# Biaxial strain in the (001) plane needed for a target density of AlGaIn4As6 (Cm)

This search varies the biaxial strain in the (001) plane for AlGaIn4As6 (Cm). The target density is 5.23 g/cm³, within 0.01 g/cm³. Each run is a calculation with PET-MAD-S 1.6+D3(BJ) in UPET. The available settings are -1.6, -0.8, 0, +0.8 and +1.6 %. No other setting can be run.

The first run, at -0.8 %, gives 5.39 g/cm³. Result so far: too high. From physics, stretching a crystal usually lowers its density. The search therefore continues with +0.8 %, which gives 5.28 g/cm³. Drawing a straight line through the last two results points to about +1.53 %. The next run is at +1.6 %, the nearest possible. It gives 5.23 g/cm³. This is close enough. The search stops.